The task is to find, among 12 crystals that contain aluminium, one with a formation energy of -3.102 eV/atom, within 0.090 eV/atom. Candidates are calculated one after another with r2SCAN in VASP. The following table collects the mean nearest-neighbour distance of the candidates, as obtained in earlier calculations.

```
candidate            mean nearest-neighbour distance (Å)
Al2Ga4As5P (P1)                                     2.42
Sc3Al2GaN6 (Cm)                                     1.95
AlAgTeS (C2)                                        2.45
Na2AlGaTe4 (Pc)                                     2.74
Sc3Al2InN6 (Pmm2)                                   2.13
Mg2Al3GaO8 (R-3m)                                   1.93
Al5In3As4P4 (P1)                                    2.43
AlRuBi2O6 (R-3m)                                    2.00
ScAl2InS6 (Cm)                                      2.36
LaAlPbO4 (I4mm)                                     2.10
Al2InBSb2As2 (Amm2)                                 2.40
Ti4AlGeC2 (P-6m2)                                   2.29
```

Among crystals that contain aluminium, a larger mean nearest-neighbour distance has mostly gone with a higher formation energy in earlier results. This guides which candidate to try next.

The first candidate is Na2AlGaTe4, and its formation energy comes out as -0.779 eV/atom.

The result is too high. Going to a smaller mean nearest-neighbour distance leads us to Sc3Al2InN6 (mean nearest-neighbour distance 2.13 Å), with a result of -1.465 eV/atom.

The value is too high. Mg2Al3GaO8, whose mean nearest-neighbour distance is smaller at 1.93 Å, comes next and gives -3.086 eV/atom.

This crystal therefore meets the target of -3.102 eV/atom, and the search is complete.